# YN (rock salt): choosing the share of N replaced by P to reach a given transverse speed of sound

I searched for the share of N replaced by P at which the calculated transverse speed of sound of YN (rock salt) equals 4.2 km/s within 0.1 km/s. All runs used PBE in Quantum ESPRESSO 7.5. I could run the calculations only at the following settings: 0, 25, 50, 75 and 100 %.

I began at 75 %, which gave 3.8 km/s. The result lay below the target, and with only one run the direction was unclear. A run at 25 % gave 4.3 km/s.

Since this value lies within the tolerance, no further runs were needed, and the search took two runs in total. An interpolation between the runs places the exact value of 4.2 km/s at about 35.0 %.